At which strain along [001] under uniaxial stress does the density of CoCu2Ag (Pmm2) come to 9.72 g/cm³, within 0.01 g/cm³? Calculations with PBEsol in SIESTA 5.4.2 answer this. Keep in mind that calculations are possible at -1.6, -0.8, 0, +0.8 and +1.6 % only.

At 0 %, the first run gives 9.66 g/cm³. So far the result is too low, and it is known that stretching a crystal usually lowers its density. The search therefore continues with −1.6 % and obtains 9.72 g/cm³. With this, the result is within the tolerance and we stop after two runs.